Objective: the biaxial strain in the (0001) plane at which Al2GaInP4 (P3m1) has a volume per atom of 23.38 Å³, to within 0.08 Å³. Method: GFN1-xTB as implemented in tblite. Calculations are available only at the following settings: -1.5, 0, +1.5 and +3 %.

At 0 %, the initial calculation yields 22.83 Å³. The current value is too low. Since stretching a crystal usually gives it more volume, the next run uses +1.5 % and gives 23.34 Å³. As this is within tolerance of the target value, no further runs are needed.